Which biaxial strain in the (010) plane gives Si2GeSnO8 (Pm) the wanted minimum direct gap

The goal is the biaxial strain in the (010) plane that brings the minimum direct gap of Si2GeSnO8 (Pm) to 4.15 eV, with a tolerance of 0.03 eV. The runs use HSE06@PBE in GPAW 26.7.0. Before these calculations, we relax all crystal structures with PBE. The search is limited to the settings -2, -1, 0, +1 and +2 %.

We start at −1 % and obtain 3.99 eV. Too low, and with only one run the right direction is unclear, so we probe +1 %, which returns 3.71 eV. From a linear estimate on the last two points, the target lies at about −2.1 %. The run at the nearest setting, −2 %, gives 4.15 eV. With the result inside the tolerance around the target of 4.15 eV, the search finishes after three runs.